Which of 13 crystals of two elements has a mean nearest-neighbour distance of 2.616 Å, within 0.020 Å? We answer this one candidate at a time. Each calculation uses PET-OMat-S in UPET 0.3.1.

The following table shows the mean atomic mass for each candidate. These values are known in advance.

```
candidate         mean atomic mass (u)
Ti8Cr (I4/mmm)                   48.33
AlPt4 (I4/m)                    161.46
Ni3Sn (Fm-3m)                    73.70
VSi (Cmmm)                       39.51
Co3Cu (I4/mmm)                   60.09
TiAu (P4/nmm)                   122.42
SrS3 (Aea2)                      45.95
BH3 (ReO3 type)                   3.46
CuPd (CsCl type)                 84.98
CuGe (P6/mmm)                    68.09
Ti3In (P6_3/mmc)                 64.61
Au5Pt (C2/m)                    196.66
LaAl (Cmcm)                      82.95
```

We limit the rule to crystals of two elements. For these, earlier results show that a higher mean atomic mass mostly means a larger mean nearest-neighbour distance. The next candidate is chosen accordingly.

The first calculation is for AlPt4. It yields 2.703 Å.

The result lies above the target. So we move to a lower mean atomic mass. TiAu, with 122.42 u, gives 2.737 Å.

The value for TiAu moved further from the target. The tendency with mean atomic mass does not hold here. The search proceeds. Since the value lies above the target, the search picks CuPd, whose mean atomic mass of 84.98 u is lower. It gives 2.606 Å.

This matches the target of 2.616 Å. The crystal sought is found after three runs.